Which biaxial strain in its plane brings the mean nearest-neighbour distance of Cr2IBr5 (single layer) to 2.516 Å, within 0.001 Å? PBEsol calculations in the unnamed code are made at several settings to find out. Runs are available only at -2, -1, 0, +1 and +2 %.

The search starts at 0 %, which gives 2.503 Å. It is known that stretching a crystal usually moves its atoms apart. The value so far being too low, +1 % was chosen next and gave 2.509 Å. By a straight line through the two latest values, the target lies at about +2.2 %. At +2 %, the nearest setting, the result is 2.515 Å. The value is close enough to the target, so no further run is needed. The search took three runs.